We have been determining, by calculation with PET-MAD-S 1.6 in UPET, which strain along [100] under uniaxial stress gives Ti3PtSi4 (P2_1/m) a volume per atom of 14.806 Å³ to within 0.008 Å³. Our runs are restricted to -1.2, 0, +1.2 and +2.4 %, which means any answer must come from among these points.

At 0 %, the first calculation returned 14.848 Å³.

Since stretching a crystal usually gives it more volume, and the value found so far was too high, the search shifted to -1.2 %, where the result was 14.804 Å³.

That is close enough to the target of 14.806 Å³, and no further runs were needed.

An interpolation between the runs puts the setting for exactly 14.806 Å³ at roughly -1.15 %.